Among 11 films that contain oxygen, one with an electron affinity of 2.663 eV (tolerance 0.100 eV) is wanted. Candidates are calculated singly with revPBE in SIESTA 5.4.2. The band gap of each candidate is known from earlier calculations:

```
candidate,crystal structure,film,band gap (eV)
In2O3(0001),R-3c,7.4 Å,1.6
Nb2O5(100),C2/m,12.9 Å,1.4
Ag6SeO2(111),–,"8 Å, Se at the surface",0.9
TiSnO4(010),–,"10 Å, O at the surface",1.4
TiO2(110),C2/m,10.7 Å,2.7
HfO2(100),P4_2/nmc,3.6 Å,4.0
YTaO4(100),I-4m2,8.0 Å,3.5
Ta2O5(010),Pmmn,13.1 Å,1.1
Ag2O(111),–,"8 Å, O at the surface",0.7
Ag6SO2(111),–,"8 Å, S at the surface",0.9
NaBiO2(001),C2/c,4.8 Å,2.3
```

Among films that contain oxygen, a larger band gap has mostly gone with a smaller electron affinity in earlier results. The search uses this to pick candidates.

Starting with In2O3(0001), we obtain an electron affinity of 5.168 eV.

The result is above the target. We move to a larger band gap and try YTaO4(100) (3.5 eV), which gives 2.695 eV.

This is the crystal the search was looking for.